For Ru3WO8 (P2/m), we search for the share of Ru replaced by Ir that gives a formation energy of -1.24 eV/atom, within 0.01 eV/atom. Each run uses PBE in SIESTA. The workflow accepts only 0, 33.3, 66.7 and 100 % as settings, so the answer has to come from this list.

We begin with 66.7 %, which gives -1.17 eV/atom. This is too high, and one run does not show which way to go, so we try 100 % next. It gives -1.09 eV/atom. From the last two runs, a linear estimate gives about 38 %. The nearest setting we can use is 33.3 %, and it gives -1.23 eV/atom. That is close enough to the target of -1.24 eV/atom, and the search ends.